This page records a search among 10 crystals that contain hafnium for a formation energy of -0.944 eV/atom (tolerance 0.040 eV/atom). Each candidate was calculated individually with rev-vdW-DF2 as implemented in VASP.

The known mean atomic masses of the candidates are as follows.

| candidate | structure | mean atomic mass (u) |
|---|---|---|
| HfTaNbSe6 | P3m1 | 102.9 |
| HfVSe4 | C2/m | 90.9 |
| ZrHfNbSe6 | P3m1 | 92.9 |
| HfTiVTe2S4 | Cm | 73.4 |
| ZrHfCl8 | P2 | 55.3 |
| HfPt2Se6 | P-3m1 | 115.8 |
| HfZnGa2O6 | P-6m2 | 47.9 |
| Hf2WTe3S3 | Cm | 113.3 |
| HfSeS | C2/m | 96.5 |
| Hf2SnTeS5 | P3m1 | 84.8 |

Among crystals that contain hafnium, a higher mean atomic mass has in earlier results mostly gone together with a higher formation energy, and the search makes use of this.

Starting with ZrHfNbSe6, the result is -1.159 eV/atom. As the result falls short of the target, the search moves to a higher mean atomic mass. The next candidate, HfTaNbSe6 (102.9 u), yields -0.968 eV/atom. This crystal meets the target within the tolerance and is the one sought.